The question here is which of 11 crystals that contain silicon has a band gap of 1.47 eV, within 0.20 eV. We calculate the band gap one candidate at a time, with GLLB-SC in GPAW. We started from structures that had been relaxed with PBEsol. The table below lists the mean atomic mass of each candidate, which is already known.

| candidate | structure | mean atomic mass (u) |
|---|---|---|
| SiTe2 | I-42d | 94 |
| Si3PbC4 | Amm2 | 42 |
| NaSi2N3 | Cmc2_1 | 20 |
| ZrHf2Si2GeN8 | C2 | 49 |
| SiO2 | Pbcn | 20 |
| Si3GeC4 | Amm2 | 26 |
| MgSiN2 | P3m1 | 20 |
| HfSi5N8 | R-3m | 31 |
| SiGe3Sn2N8 | Cm | 43 |
| TiSiC2 | R3m | 25 |
| Si3N4 | P6_3/m | 20 |

Previous results for crystals that contain silicon show band gap mostly decreasing as mean atomic mass increases, so the candidates are chosen with that in mind.

Our first calculation is for HfSi5N8, with a result of 3.83 eV.

Above target. Going to a higher mean atomic mass, we calculate ZrHf2Si2GeN8 (49 u) and get 3.48 eV.

The result is above the target. Next is SiTe2, whose mean atomic mass is higher at 94 u, and it comes out at 1.56 eV.

This is the crystal we were looking for, and the search ends here.